### Finding the pressure that brings PdTe2 (CdI2 type) to a chosen lattice parameter a

To find where the lattice parameter a of PdTe2 (CdI2 type) comes to 4.0477 Å, within 0.0010 Å, we vary the pressure and calculate each setting with PBEsol in Quantum ESPRESSO 7.5. We can compute the crystal only at 0, 0.5, 1 and 2 GPa.

The search opens at 0 GPa with a result of 4.0533 Å.

The current value is too high. It is known that pressure usually shortens the lattice parameters, so the search shifts to 1 GPa and finds 4.0405 Å.

A linear estimate places the target around 0.44 GPa. We take the nearest setting, 0.5 GPa, and obtain 4.0471 Å.

This result lies close enough to the target of 4.0477 Å, and the search ends after three runs.